At which biaxial strain in the (110) plane does the mean nearest-neighbour distance of Zn2HgSn3P6 (P-4m2) reach 2.485 Å, within 0.002 Å? Calculations with PW91 in SIESTA are used to find out. The available settings are limited to -2, -1, 0, +1 and +2 %.

Run one is at 0 % and comes out at 2.494 Å.

The current value is too high. It is known that stretching a crystal usually moves its atoms apart, so -1 % is the sensible next setting. It gives 2.485 Å. This result is within tolerance, and the search is done.